### Selecting from crystals of space group Fmm2 that contain tellurium by lattice parameter a

This section searches 10 crystals of space group Fmm2 that contain tellurium for a lattice parameter a of 8.5475 Å, with a tolerance of 0.0900 Å. We compute the lattice parameter a of one candidate after another with r2SCAN in GPAW. For every candidate the mean atomic mass is already known. The table gives it.

```
candidate     mean atomic mass (u)
Pb8Te7Se                     164.4
Hg2Pb2Te3Se                  159.7
Ga4TeSeS2                     68.7
Hg2Pb2TeSe3                  147.5
In4TeSe2S                     97.1
Cs4Si3Te3                     99.9
Na2HgSnTe2S2                  85.6
Mg2Zn2Te3Se                   80.1
Ga2In2Te3Se                  103.9
K2HgSnTe2S2                   89.6
```

The choice of candidates draws on earlier results for crystals of space group Fmm2 that contain tellurium: within this group, a larger lattice parameter a mostly accompanies a higher mean atomic mass.

We take Cs4Si3Te3 first and obtain a lattice parameter a of 9.1926 Å. This result is too high, so we turn to a crystal with a lower mean atomic mass: Mg2Zn2Te3Se, whose mean atomic mass is 80.1 u. It gives 8.6531 Å. The last two results, joined by a straight line, point to a mean atomic mass of about 76.2 u. Of the candidates left, Ga4TeSeS2 (68.7 u) comes closest, and its calculation returns 6.2467 Å. After three runs, the search ends without a match. The results so far, together with the rule that guides the search, place the wanted crystal at a mean atomic mass between 68.7 u and 80.1 u, but none of the untried candidates falls in that range. The closest result belongs to Mg2Zn2Te3Se, at 8.6531 Å.